The question is at which pressure the change in volume per atom of Au5Sn (R32) comes to -7.8 %, within 0.3 %. It was answered by calculations with r2SCAN+rVV10 using the unnamed code. Calculations can be performed only at the following settings: 5, 10, 15 and 20 GPa.

Initially, a value of -3.2 % was obtained at 5 GPa. Since the first run, at the outermost setting, gave too high a value, only one direction was left open. Accordingly, 10 GPa was examined next, and -5.8 % was obtained. A straight line through the last two runs reaches the target at about 13.8 GPa. The nearest available setting, 15 GPa, gave -8.0 %. As this falls within the tolerance, no further settings were examined.